Aim: to find which of 10 crystals of four elements has a band gap of 0.5 eV, within 0.1 eV. The band gap is calculated with MS2 in GPAW, one candidate at a time. The crystal structures had been relaxed beforehand with PBEsol. For each candidate the mean atomic mass is known in advance. The table gives these values.

```
candidate,mean atomic mass (u)
Lu2AlGaO6 (R3),54.3
Cd2Hg6Se3S5 (P3m1),114.1
Sn2Pb3Te4Se (Cm),144.8
GaInCu2O4 (P-3m1),47.0
MgZrInRu (P4mm),82.9
YSc2In3N6 (C2/m),50.6
Sr2TiSnO6 (P4/mmm),43.8
Zr2HfTiS8 (C222),55.4
MgScTe2I (I-4m2),90.3
Zr2HfNbS8 (C222),59.2
```

For crystals of four elements, previous results show that the band gap is mostly smaller where the mean atomic mass is higher. The next candidate is chosen with this in mind.

The search starts with Zr2HfNbS8, which gives 0.0 eV. Too low. Moving to a lower mean atomic mass, the search takes YSc2In3N6, whose mean atomic mass is 50.6 u, and obtains 0.3 eV. Estimate (straight line through the last two results): mean atomic mass about 44.9 u. Nearest remaining: Sr2TiSnO6 (43.8 u). Result: 2.4 eV. On a linear estimate the target corresponds to a mean atomic mass of about 50.0 u. Among those left, GaInCu2O4 lies closest with 47.0 u. Its result is 0.4 eV. The crystal sought has thus been found, and the search is complete.